## Screening crystals of three elements for a specified effective hole mass

This entry documents a search among 11 crystals of three elements for an effective hole mass of 2.10 mₑ (tolerance 0.08 mₑ), evaluating candidates individually with r2SCAN in GPAW 26.7.0. Before the present calculations, each structure was relaxed with PBEsol. The minimum direct gap of each candidate is known from earlier calculations and is listed below.

```
candidate  structure  minimum direct gap (eV)
Li5BiO         F-43m                     0.60
GaInO3           R3m                     1.24
NaGaSe2        I-42d                     2.41
RbAgBr2        P-3m1                     2.88
RbLiSe        P4/nmm                     3.15
Cs2TeCl6       Fm-3m                     3.04
MgZn2Te3        P3m1                     1.96
ZrGeO4          Cmmm                     1.95
K4HI3         P4/mmm                     3.96
Al3SbAs2        P3m1                     1.21
Li5AsO         F-43m                     0.90
```

The search draws on a tendency seen in earlier results for crystals of three elements, where those with a larger minimum direct gap mostly also have a larger effective hole mass.

The first calculation, for NaGaSe2, yields 0.52 mₑ.

Too low, so the search moves to a larger minimum direct gap. Cs2TeCl6, with 3.04 eV, gives 2.11 mₑ.

As the result falls within the tolerance, this crystal is the one the search was for.